For AlGa2N3 (P3m1), the aim is to locate the biaxial strain in the (0001) plane at which the density equals 4.97 g/cm³ within 0.01 g/cm³. The runs below were done with PBEsol in ABINIT. Calculations for this entry are available only at 0, +1, +2 and +3 %.

Starting at 0 %, the calculation gives 5.20 g/cm³. Given that stretching a crystal usually lowers its density, a result that is too high calls for a move toward +1 %. The run there gives 5.12 g/cm³. A straight line through the last two runs reaches the target at about +2.9 %. The nearest available setting is +3 %, which gives 4.97 g/cm³. At +3 % the calculation gives 4.97 g/cm³, which is close enough to 4.97 g/cm³. In all, three runs were needed.